We look for the pressure at which the lattice parameter a of TeSO6 (R-3) reaches 4.660 Å, within 0.003 Å, and answer this with PBEsol calculations in Quantum ESPRESSO. We restrict the search to 0, 1.5, 3 and 4.5 GPa, since the setup allows runs at these settings only.

We begin with a run at 4.5 GPa, which gives 4.595 Å. The last run leaves the value too low. It is known that pressure usually shortens the lattice parameters. Accordingly, the next run takes 3 GPa, giving 4.615 Å. A linear estimate from the last two runs puts the target near -0.4 GPa. We run the nearest available setting, 0 GPa, and get 4.659 Å. This is within the tolerance, so the search ends.

The following table collects every run from the steps above in the order we carried them out.

| pressure (GPa) | a (Å) |
|---|---|
| 4.5 | 4.595 |
| 3 | 4.615 |
| 0 | 4.659 |